At which strain along [0001] under uniaxial stress does the volume per atom of LaGaO3 (R-3c) reach 12.219 Å³, within 0.008 Å³? Calculations with PBE in the unnamed plane-wave code answer this. Runs are available only at -0.75, 0, +0.75 and +1.5 %.

First result: 12.114 Å³, at -0.75 %. Because stretching a crystal usually gives it more volume, a result that is too low points to +0.75 %. That run gives 12.215 Å³. That is within tolerance, so no further run is needed. The search took two runs.